This search goes through 14 crystals that contain tantalum looking for a Debye temperature of 491.51 K (tolerance 10.00 K). Each candidate is calculated on its own, using MACE-MPA-0 in MACE. The table below gives the mean nearest-neighbour distance of each candidate, taken from earlier calculations.

```
candidate            mean nearest-neighbour distance (Å)
Ta2VN3 (P-6)                                       2.039
Ti2TaSiC2 (P3m1)                                   2.225
Ta3Te4 (P6_3/m)                                    2.803
TiTaNb2 (P4mm)                                     2.852
HfTaNb5N7 (Cm)                                     2.177
TiTaGe (P-62m)                                     2.600
Ta4InTe4Se4 (F-43m)                                2.626
TaCo2Ir (P4/mmm)                                   2.648
TaN (NiAs type)                                    2.231
Ta2Cr2CN3 (C2/m)                                   2.036
Ba2TaSbO6 (P4/mmm)                                 2.244
TaSbO5 (P1)                                        1.948
KBa2Ta3O9 (P-3m1)                                  2.214
Ta2InCuO6 (R32)                                    2.106
```

Among crystals that contain tantalum, a larger mean nearest-neighbour distance mostly goes with a lower Debye temperature in earlier results. We use that to guide the choice.

Run 1 is TiTaNb2, and the Debye temperature comes out as 146.25 K.

Below target. Next is Ta2InCuO6, with a smaller mean nearest-neighbour distance (2.106 Å). Result: 336.50 K.

Too low, so we chose TaSbO5, with a smaller mean nearest-neighbour distance of 1.948 Å. It gives 489.81 K.

This is the crystal we were looking for, found after three runs.